Which of 10 crystals that contain phosphorus has an elastic constant C12 of 49.04 GPa, within 2.00 GPa? We calculate the elastic constant C12 with LDA in VASP 6.6.1, one candidate at a time.

Earlier calculations give us a starting point: the mean nearest-neighbour distance of each candidate, shown in the table below.

| candidate | structure | mean nearest-neighbour distance (Å) |
|---|---|---|
| Ga3AsP2 | P3m1 | 2.35 |
| Ga2AsP | P3m1 | 2.37 |
| CsBa2PCl2 | P-6m2 | 3.21 |
| BP | R-3m | 1.85 |
| AlIn4As2P3 | R3m | 2.51 |
| In4PN3 | P-43m | 2.21 |
| NaPF4 | R-3m | 2.05 |
| Al2AsP | P3m1 | 2.39 |
| Ga3SbAsP | P3m1 | 2.41 |
| In2AsP | P3m1 | 2.56 |

Earlier results show that, for crystals that contain phosphorus, the elastic constant C12 is mostly lower where the mean nearest-neighbour distance is larger. This is the rule we use to pick candidates.

The search opens with Al2AsP, whose calculated elastic constant C12 is 57.72 GPa. That is too high, so next we take a crystal with a larger mean nearest-neighbour distance: In2AsP, whose mean nearest-neighbour distance is 2.56 Å. It gives 48.02 GPa. That makes this crystal the one we wanted, and the search is done.